The question for this entry: which of 15 crystals of space group R-3m that contain sulfur has a lattice parameter a of 4.092 Å, within 0.030 Å? We calculate the lattice parameter a with r2SCAN+rVV10 in VASP, one candidate at a time.

Each candidate's mean atomic mass is known in advance and given below.

| candidate | mean atomic mass (u) |
|---|---|
| InS | 73.44 |
| NaTlS2 | 72.87 |
| CuS2 | 42.56 |
| GeSb2S4 | 63.48 |
| BS | 21.44 |
| LiYS2 | 39.99 |
| HfS2 | 80.87 |
| Bi2Te2S | 141.04 |
| Bi2Se2S | 121.59 |
| Pb4As2Te2S5 | 107.24 |
| NbS2 | 52.34 |
| In2S3 | 65.16 |
| AlSiS | 29.04 |
| MnS2 | 39.69 |
| Y2Te2S | 93.01 |

Earlier results tell us that for crystals of space group R-3m that contain sulfur, the lattice parameter a is mostly larger when the mean atomic mass is higher. That guides the choice here. We start with MnS2, which gives 3.352 Å. Since we fell short, we look for a higher mean atomic mass. Pb4As2Te2S5, at 107.24 u, gives 4.076 Å. The result lies within the tolerance, so this crystal is the one we wanted.